# Search among crystals that contain germanium for a given effective electron mass

The task is to find which of 13 crystals that contain germanium has an effective electron mass of 0.658 mₑ, within 0.020 mₑ. The effective electron mass is calculated for one candidate at a time with PBEsol in VASP. Earlier calculations provide the band gap for every candidate, as given in the following table.

```
candidate,structure,band gap (eV)
HfSiGe4N8,C2/m,0.98
ZrHfGeSnO8,Pmmm,1.30
InGe3H3O6,R3m,2.13
SiGeP2O,Cc,1.05
SiGe2SnO8,Imm2,1.76
MgGeN2,I-42d,2.60
HfSi2GeO8,Imm2,2.77
Ge2B12C,Cm,0.60
Hf3Si2Ge2SnO16,C2,3.11
Cu4SiGeS6,P1,0.49
MgZnGeSnO6,R3,2.31
ZrSi2GeO8,C2,4.58
SiGeSn2Se4S4,C2,1.57
```

The choice is guided by a trend seen in earlier results for crystals that contain germanium: where the band gap is larger, the effective electron mass is mostly larger as well.

First, MgZnGeSnO6 was calculated, giving 0.249 mₑ. Too low. Following the rule of thumb, Hf3Si2Ge2SnO16 was chosen next for its larger band gap of 3.11 eV, and it gave 0.501 mₑ. The value lies below the target. The next calculation was for ZrSi2GeO8, which has a larger band gap (4.58 eV), and the result was 0.665 mₑ. This identifies the crystal in question, and no further candidates were examined.